The task is to pick, from 8 crystals that contain sulfur, a crystal whose static permittivity is 8.24, give or take 0.07. Each candidate is calculated in turn with r2SCAN, using the unnamed plane-wave code. For each candidate, the band gap is already known from earlier calculations. The table that follows lists them.

\begin{tabular}{lr}
\hline
candidate & band gap (eV) \\
\hline
MgCdS2 (Cm) & 2.603 \\
NaGaSnS4 (I-4) & 2.893 \\
MgCd2HgS4 (I-42m) & 1.612 \\
Mg4Zn2Te3S3 (Cm) & 1.707 \\
CuBS2 (I-42d) & 1.952 \\
MgZnGaAgS4 (I-4) & 2.414 \\
Mg3ZnSe2S2 (C2) & 3.235 \\
Be2SeS (P-4m2) & 2.976 \\
\hline
\end{tabular}

When we choose among the candidates, a pattern from earlier results helps. In crystals that contain sulfur, those with a larger band gap mostly have a lower static permittivity.

We start with Mg3ZnSe2S2, whose static permittivity comes out as 7.12.

Too low. So the next pick has a smaller band gap. MgZnGaAgS4, with 2.414 eV, gives 8.04.

Too low, so next comes Mg4Zn2Te3S3 with a smaller band gap of 1.707 eV, giving 8.22.

This falls within the tolerance, so the search is complete after three runs, and this crystal is our answer.